### Tuning the lattice parameter a of Si2Ge2Sn (R3m) by pressure

I want to find the pressure at which Si2Ge2Sn (R3m) has a lattice parameter a of 4.0376 Å, within 0.0040 Å. For this, I run PET-OMat-S calculations in UPET. The set of settings I can compute is fixed to 0, 1, 2 and 4 GPa, and no other setting can be checked.

I start at 0 GPa. The result is 4.1197 Å. The result so far is too high. Since pressure usually shortens the lattice parameters, I move to 1 GPa, which gives 4.0971 Å. A straight line through the last two runs reaches the target at about 3.6 GPa. The nearest available setting is 4 GPa, which gives 4.0366 Å. This is within the tolerance, so I stop here.